The question is which biaxial strain in the (001) plane brings the in-plane stress of SiGe2Sn (I-42d) to 1.7 GPa, within 0.3 GPa. Each run uses PBEsol in VASP 6.6.1. The search is limited to runs at -3, -1.5, +1.5 and +3 %.

Starting at -3 % gives -3.8 GPa. Because more stretching needs more tensile stress, a value that is too low points to +1.5 %. That setting gives 1.6 GPa. The result lies within tolerance, and the search is complete after two runs.